Searching crystals of space group P2/m that contain nitrogen for a given density

Task: among 12 crystals of space group P2/m that contain nitrogen, identify one whose density is 6.481 g/cm³ to within 0.400 g/cm³. The density is obtained with r2SCAN calculations in VASP, one crystal at a time.

For every candidate the mean atomic mass is known in advance:

| candidate | mean atomic mass (u) |
|---|---|
| Y5InN6 | 54 |
| ScAl2GaN4 | 28 |
| Ga5InN6 | 46 |
| ScAl2InN4 | 34 |
| ZrHfTi2N4 | 53 |
| Ta2Mo2CN | 97 |
| Y2ScAlN4 | 38 |
| HfTi7N8 | 39 |
| Sc2AlGa3N6 | 34 |
| Hf5TaN6 | 96 |
| ZrMo3N4 | 54 |
| Ta2WMoCN | 111 |

Earlier results for crystals of space group P2/m that contain nitrogen show that those with a higher mean atomic mass mostly have a higher density. This guides the choice.

First, Ta2WMoCN: 14.220 g/cm³. The result is too high, so a crystal with a lower mean atomic mass comes next: Ga5InN6, with a mean atomic mass of 46 u. It gives 7.582 g/cm³. The value is too high. Moving to a lower mean atomic mass, Y2ScAlN4 (38 u) gives 5.159 g/cm³. From the last two results, a straight line places the target at about 42 u in mean atomic mass. We take HfTi7N8 (39 u) and obtain 6.616 g/cm³. The result agrees with the target of 6.481 g/cm³ within the tolerance, so this is the crystal sought.